The question is at what pressure the band gap of Li2CuCl3 (P-3m1) equals 2.887 eV, give or take 0.030 eV. Each run is a PBEsol calculation in Quantum ESPRESSO. Only a fixed set of settings can be run here: 0, 3, 6 and 9 GPa.

Run one is at 3 GPa and yields 2.659 eV. The value is below the target. To see which way the setting acts, we try 0 GPa and get 2.376 eV. A straight line through the last two runs reaches the target at about 5.4 GPa. The nearest available setting is 6 GPa, which gives 2.874 eV. That matches 2.887 eV within the tolerance, so no more runs are needed.

Here are the runs from this text, listed in order.

| pressure (GPa) | band gap (eV) |
|---|---|
| 3 | 2.659 |
| 0 | 2.376 |
| 6 | 2.874 |